Finding the share of Pb replaced by Sn that gives LaPb3 (Cu3Au type) a chosen entropy at 298 K

The aim is to find the share of Pb replaced by Sn for which LaPb3 (Cu3Au type) has an entropy at 298 K of 47.82 J/(K·mol of atoms), with a tolerance of 0.30 J/(K·mol of atoms). Each run is a calculation with PBEsol in VASP. Calculations are available only at the following settings: 0, 33.3, 66.7 and 100 %.

At 0 %, the first run gives 53.97 J/(K·mol of atoms). The first run was made at an extreme setting, and the result was above the target. Only one side of the range is left to try. With 33.3 % the value is 52.05 J/(K·mol of atoms).

That moved in the right direction but fell short, so we go on to 66.7 % and get 50.03 J/(K·mol of atoms). We are closer but not yet there, so the next run goes further, to 100 %, and gives 47.90 J/(K·mol of atoms). That is close enough to the target of 47.82 J/(K·mol of atoms), and the search ends after four runs.